Biaxial strain in the (001) plane and the density of Al2GaAs2P (Cm)

For Al2GaAs2P (Cm), the question was at which biaxial strain in the (001) plane its density would equal 3.91 g/cm³, within 0.01 g/cm³. It was answered with PBEsol calculations run in Quantum ESPRESSO 7.5. No runs were possible at settings other than -2.25, -1.5, -0.75 and 0 %.

The search began at 0 %, which gave 3.84 g/cm³. The value so far was too low. Since stretching a crystal usually lowers its density, the next run used -0.75 %, which gave 3.87 g/cm³.

From the last two runs, a linear estimate placed the target near -1.75 %. The closest setting that could be used was -1.5 %, where the value was 3.91 g/cm³. The result matched the target of 3.91 g/cm³ within the tolerance, and no further runs were made.